## Screening crystals of space group Pm by minimum direct gap

Here the goal is a minimum direct gap of 0.89 eV, to within 0.09 eV, among 12 crystals of space group Pm. I did the calculations one by one with r2SCAN in VASP. All geometries had been relaxed with PBE before I ran these calculations.

Here are the candidates with their known mean atomic mass:

| candidate | mean atomic mass (u) |
|---|---|
| Al2GaInCd2O8 | 42 |
| SiGeSn2O8 | 39 |
| ZrTi2Pb3O9 | 64 |
| MgSnO2 | 44 |
| Mg3Zn5S8 | 41 |
| GeSn2N4 | 52 |
| ZnCdSn2O4 | 60 |
| ZrSi5N8 | 25 |
| Al4SbAs2P | 51 |
| ZnCd3Se2S2 | 78 |
| Cd8Te3Se2S3 | 96 |
| HfSn2N4 | 67 |

In earlier results for crystals of space group Pm, the ones with a higher mean atomic mass mostly had a smaller minimum direct gap, which is what I used here. The first candidate is HfSn2N4, and its minimum direct gap comes out as 1.00 eV. Since the value is too high, the next choice is ZnCd3Se2S2, whose mean atomic mass is higher at 78 u. The result is 1.09 eV. That result for ZnCd3Se2S2 goes against the trend, so the mean atomic mass alone doesn't decide it. I continued from this point. With the value too high, the next candidate is Cd8Te3Se2S3, with a higher mean atomic mass (96 u). It yields 0.81 eV. So this is the crystal I was looking for.